## Looking among crystals with the cubic Laves structure for one with the wanted density

The task is to pick out, from 11 crystals with the cubic Laves structure, a crystal whose density is 7.7 g/cm³ within 0.2 g/cm³. Each candidate is calculated in turn with PBE, using the unnamed plane-wave code. The table below gives the known mean atomic mass of each candidate.

| candidate | mean atomic mass (u) |
|---|---|
| Si2Se | 45.0 |
| GaIr2 | 151.4 |
| TaSi2 | 79.0 |
| WSi2 | 80.0 |
| GaSe2 | 75.9 |
| TiSi2 | 34.7 |
| SiGe2 | 57.8 |
| Cr2Ni | 54.2 |
| MoTe2 | 117.0 |
| Al2Fe | 36.6 |
| Ca2Sc | 41.7 |

In earlier results for crystals with the cubic Laves structure, the ones with a higher mean atomic mass were mostly also the ones with a higher density, and that guided the order of the search.

The first candidate was TiSi2, with a density of 4.2 g/cm³. Too low, so the search moved to a higher mean atomic mass. The next candidate, GaSe2 with 75.9 u, gave 5.3 g/cm³. The result lies below the target. The next candidate was MoTe2, with a higher mean atomic mass of 117.0 u, and it gave 7.8 g/cm³. That matches the target of 7.7 g/cm³ within the tolerance, so this is the crystal I was looking for. It took three runs to find it.